The target is a Young's modulus of 50 GPa, within 7 GPa, among 11 crystals of three elements. Calculations with PET-OMAD-S in UPET 0.3.1 were done for one candidate at a time.

Values of the volume per atom from earlier calculations are available for all the candidates and are listed in the table.

| candidate | volume per atom (Å³) |
|---|---|
| TiInAg2 (Heusler) | 17.5 |
| AuSbTe2 (R3m) | 26.3 |
| Cu6AuPd (Fm-3m) | 12.5 |
| HfNiSi (Pnma) | 14.3 |
| SnSiO4 (I4_1md) | 10.0 |
| VGaO4 (Cmcm) | 11.5 |
| Sc2SbAs (P4/mmm) | 22.2 |
| GaBAs2 (P3m1) | 17.9 |
| HfTaSi (Fmmm) | 16.9 |
| Ti4VC5 (R-3m) | 9.6 |
| La2SeO2 (P-3m1) | 20.4 |

For crystals of three elements, earlier results suggest that a larger volume per atom usually goes with a lower Young's modulus. This trend helped to decide which candidate to try next.

The search started with HfTaSi, giving a Young's modulus of 239 GPa.

As this is too high, a crystal with a larger volume per atom was needed, and AuSbTe2, at 26.3 Å³, gives 49 GPa.

This is close enough to 50 GPa to meet the tolerance, so this crystal is the one that was wanted.